This problem asks for the biaxial strain in the (0001) plane that brings the mean nearest-neighbour distance of Si4Ge3PbC2 (R3m) to 2.1750 Å, within 0.0010 Å. Each run is a rev-vdW-DF2 calculation in VASP. A run may be performed at each of the settings -2.4, -1.2, 0, +1.2 and +2.4 %, but at no other setting.

The search begins at +2.4 %, where the result is 2.1822 Å.

With the value too high, the choice of the next setting follows from physics: stretching a crystal usually moves its atoms apart. The run at 0 % gives 2.1679 Å.

A straight line through the last two runs reaches the target at about +1.2 %. The nearest available setting is +1.2 %, which gives 2.1753 Å.

This is within the tolerance, and the search ends here.